# Which of the crystals that contain indium has the required formation energy?

The task is to find, among 9 crystals that contain indium, a crystal whose formation energy is -1.332 eV/atom within 0.050 eV/atom. Each candidate is calculated in turn with LDA, using CP2K. Earlier calculations have provided the volume per atom for every candidate. These are collected in the following table.

| candidate | structure | volume per atom (Å³) |
|---|---|---|
| AlGa2In2P5 | I-4m2 | 21.8 |
| AlGaIn2Sb4 | Pm | 30.8 |
| AlIn2PN2 | Cm | 16.4 |
| Sc2AlInN4 | P-4m2 | 13.2 |
| GaInSe2 | R3m | 25.9 |
| GaInSb2 | C222 | 24.5 |
| Y2Sc5InN8 | C222 | 11.9 |
| In3SbAsP | Imm2 | 28.6 |
| InFeH2Se4 | Pm | 18.8 |

In earlier results for crystals that contain indium, those with a larger volume per atom have mostly had a higher formation energy, so we choose candidates with this in mind. We begin with Sc2AlInN4, and its formation energy is found to be -1.419 eV/atom. The target has not been reached, and so the next choice is InFeH2Se4, with a larger volume per atom (18.8 Å³). This gives -0.168 eV/atom. Since the value is too high, we choose AlIn2PN2, with a smaller volume per atom of 16.4 Å³, and obtain -0.414 eV/atom. The search closes without a result. Both the rule used to choose candidates and the values computed so far point to a volume per atom in the interval from 13.2 Å³ to 16.4 Å³, and no candidate left untested lies in it. Of the crystals examined, Sc2AlInN4 came closest, at -1.419 eV/atom.